Which of 10 crystals that contain aluminium comes to a band gap of 4.03 eV, within 0.10 eV, is found by calculating the candidates one after another with LDA in SIESTA. The atomic positions and cell shapes come from an earlier relaxation with PBEsol, a different method from the one used for the values themselves. Each candidate comes with a known mean atomic mass, as listed here.

```
candidate           mean atomic mass (u)
Al5Co3 (Im-3m)                      39.0
AlBN2 (Pmn2_1)                      16.5
Al4NiHg (R-3m)                      61.2
AlB3As4 (P-43m)                     44.9
Zr3Al (Cu3Au type)                  75.2
AlBN2 (P-4m2)                       16.5
TaAl2Ni (I4/mmm)                    73.4
AlGaIn2S6 (P-6m2)                   51.9
TaAl2C2 (P6_3/mmc)                  51.8
Al5GaAs6 (Pm)                       54.5
```

Previous results for crystals that contain aluminium point to a pattern. Those with a higher mean atomic mass tend to have a smaller band gap, and this pattern steers the search.

We start with TaAl2Ni. Its band gap is 0.00 eV. Too low, so we move to a lower mean atomic mass. The choice is AlBN2 (Pmn2_1), whose mean atomic mass is 16.5 u, and its result is 4.08 eV. This is close enough to the target of 4.03 eV, so this crystal is the one the search was looking for, found after two runs.